Using r2SCAN in the unnamed plane-wave code, I searched for the biaxial strain in the (0001) plane at which Al2AsP (P3m1) has a strain normal to the plane of 1.0 %, to within 0.1 %. The available runs cover -2, -1, +1 and +2 % and nothing in between.

The first run, at +2 %, gives -0.9 %. At this point the value was too low, and it is known that a crystal that is stretched in a plane usually gets thinner across it. Following that, I tried +1 %, which gave -0.5 %.

From a straight line through the last two runs I expect the target near -2.8 %, so I go to -2 %, the closest available. The result is 1.0 %. That is within the tolerance, so I ended the search here after three runs.